**Choosing the biaxial strain in the (001) plane at which TbYNi4 (F-43m) attains a required density**

We want the biaxial strain in the (001) plane at which TbYNi4 (F-43m) has a density of 9.077 g/cm³, within 0.020 g/cm³. To find it, runs are made with PBEsol in VASP 6.6.1. Calculations can be run only at the following settings: -2, 0, +1 and +2 %.

A first calculation at 0 % yields 9.147 g/cm³. So far the result is too high. Given that stretching a crystal usually lowers its density, the setting on the side indicated is +2 %, and it yields 8.996 g/cm³. A linear estimate from the last two runs puts the target at roughly +0.9 %. We therefore run at +1 %, the closest available setting, and obtain 9.070 g/cm³. The result falls within the tolerance, so no further runs are needed. In all, three runs were made.

The table below lists every run described above, in the order in which it was carried out.

| strain (%) | density (g/cm³) |
|---|---|
| 0 | 9.147 |
| 2 | 8.996 |
| 1 | 9.070 |